For ScGaInN3 (Imm2), we search for the biaxial strain in the (001) plane that brings the volume per atom to 13.963 Å³, within 0.030 Å³. Each run uses PET-OMat-S in UPET. The available runs use -2.4, -1.2, 0, +1.2 and +2.4 %, and nothing lies in between.

We start at +1.2 % and obtain 14.238 Å³. At this point the value is too high. The next run uses -1.2 %, because stretching a crystal usually gives it more volume, and it gives 13.979 Å³. The result falls within the tolerance, which completes the search.